Finding the share of W replaced by Mo that gives ZrHfW4 (F-43m) a chosen density of states near the Fermi level

The aim is to find the share of W replaced by Mo at which ZrHfW4 (F-43m) has a density of states near the Fermi level of 0.58 states/eV per atom, within 0.01 states/eV per atom. The runs were made with PBE in VASP. The choice is limited to 0, 25, 50, 75 and 100 %, since these are the only settings at which runs can be made.

Starting at 100 %, the calculation gives 0.62 states/eV per atom.
The search began at the edge of the available settings, where the result came out too high. This leaves one direction open, and the run with 75 % gives 0.58 states/eV per atom.
This meets the target: at 75 %, the result is 0.58 states/eV per atom, after two runs in total.